### CdSe (wurtzite): finding the right biaxial strain in the (0001) plane for a target in-plane stress

Here's the question. At what biaxial strain in the (0001) plane does the in-plane stress of CdSe (wurtzite) reach -1.2 GPa, within 0.1 GPa? We answer it with PW91 calculations in SIESTA. Runs are possible at -1.6, -0.8, +0.8 and +1.6 %. That's the full list.

First run: -0.8 %. Result: -0.6 GPa. The last value was too high. We know more stretching needs more tensile stress. That tells us the side to search. -1.6 % is next, and it gives -1.2 GPa. That is inside the tolerance. We end the search after two runs.